Searching crystals of space group Pmmn for a wanted volume per atom

Goal: a volume per atom of 23.75 Å³, within 0.50 Å³, among 12 crystals of space group Pmmn. Method: r2SCAN in VASP, applied to one candidate after another.

For each candidate, the mean atomic mass is already known:

```
candidate	mean atomic mass (u)
MgCdO2	42
NiSi	43
TiSiGe2O8	29
Zr2SiC	56
ZrHfSe4	98
Ti3Cu2Ag	63
InAu3	176
ScTaC2	62
CsAg2IBrCl	98
CoNiSi4	38
ScTaCdAs	103
TaPt3	192
```

Earlier results on crystals of space group Pmmn help here. Where the mean atomic mass is higher, the volume per atom is mostly larger. The next candidate is chosen on this basis. Starting with Zr2SiC, we obtain 16.28 Å³. The result is too low. ZrHfSe4 has a higher mean atomic mass, namely 98 u. It comes out at 23.88 Å³. This crystal is the one sought. The search took two runs.